**A crystal with a chosen minimum direct gap among crystals that contain magnesium**

The task is to find which of 11 crystals that contain magnesium has a minimum direct gap of 4.239 eV, to within 0.200 eV. We work through the candidates one by one. The calculations use r2SCAN in VASP 6.6.1. Earlier calculations give the mean nearest-neighbour distance for each candidate. They are listed in the table below.

\begin{tabular}{lrr}
\hline
candidate & structure & mean nearest-neighbour distance (Å) \\
\hline
MgSiP2O8 & Amm2 & 1.5807 \\
Ca3MgO4 & Pmmm & 2.2883 \\
Mg2BiSb3O12 & Cmm2 & 1.9976 \\
MgSn2Se2S & P-3m1 & 2.8425 \\
MgSnO3 & P4mm & 2.0021 \\
MgS & wurtzite & 2.4460 \\
MgAl4CdO8 & F-43m & 1.9384 \\
MgZn3O4 & I-42m & 1.9668 \\
Mg3SbN & Pm-3m & 2.3496 \\
MgSnPbS3 & P3m1 & 2.7921 \\
MgHgTeSe & P3m1 & 2.6571 \\
\hline
\end{tabular}

Earlier results for crystals that contain magnesium show a trend. Those with a larger mean nearest-neighbour distance mostly have a smaller minimum direct gap. I used this to choose the next candidate.

The first candidate is MgZn3O4. Its minimum direct gap comes out as 1.838 eV.

That value is too low. We move to a smaller mean nearest-neighbour distance and take MgSiP2O8, whose mean nearest-neighbour distance is 1.5807 Å. The result is 4.477 eV.

That value is too high. We move to a larger mean nearest-neighbour distance and take MgAl4CdO8, whose mean nearest-neighbour distance is 1.9384 Å. The result is 4.332 eV.

This result is within the tolerance, so the search is over. This is the crystal we wanted.